The goal is to find the share of S replaced by Se at which the Debye temperature of SrS (rock salt) comes to 297.0 K, give or take 4.0 K. The tool for this is PET-OMAD-S, run in UPET 0.3.1. Runs were possible at a fixed set of values, namely 0, 25, 50, 75 and 100 %.

A first run at 75 % returns 273.1 K. The result lies below the target. A second run, at 100 %, is needed to find the direction. It yields 255.2 K. A straight line through the last two runs reaches the target at about 42 %. The nearest available setting is 50 %, which gives 286.8 K. Following a straight line through the last two points leads to about 34 %. The nearest setting on offer is 25 %, and it yields 304.3 K. The target of 297.0 K sits between two neighbouring settings, 25 % and 50 %. Both results stay outside the tolerance. So the search ends without a hit. The closest result belongs to 25 %: 304.3 K. A straight line between the two points meets the target at about 35 %.